Finding a crystal with a given band gap among crystals of space group P1

I wanted to find which of 13 crystals of space group P1 has a band gap of 0.40 eV, within 0.10 eV, calculating the band gap for one candidate at a time with PBEsol in VASP. The candidates and their known mean atomic mass are as follows.

| candidate | mean atomic mass (u) |
|---|---|
| GaFe2AgTe4 | 99.96 |
| Li3Mg2AgC4O12 | 18.97 |
| Na2CaZrO4 | 30.16 |
| Al12BiSb2As3P6 | 49.45 |
| Mg4SiGe2SnN8 | 31.33 |
| Sn4P4IBr3 | 80.45 |
| AlIn4SbAsP3 | 77.59 |
| GeSn3Se2S6 | 64.92 |
| HfSi2Ge2Sn3O16 | 41.33 |
| Ta4Nb2CN2 | 105.52 |
| K4Zn3CdO6 | 40.07 |
| Al3GaIn4As4P4 | 64.60 |
| Ba2PbAs2O8 | 58.44 |

Earlier results for crystals of space group P1 link the two properties: a higher mean atomic mass mostly means a smaller band gap. I pick the candidate accordingly. My first calculation was for Al3GaIn4As4P4. It gave 0.93 eV. Since the value exceeds the target, I took AlIn4SbAsP3, whose mean atomic mass is higher at 77.59 u. The result was 0.55 eV. A straight line through the last two results puts the target at a mean atomic mass of about 82.72 u. Of the remaining candidates, Sn4P4IBr3 comes nearest (80.45 u), and it gave 0.36 eV. This is the crystal the search was meant to find, and no further candidates need checking.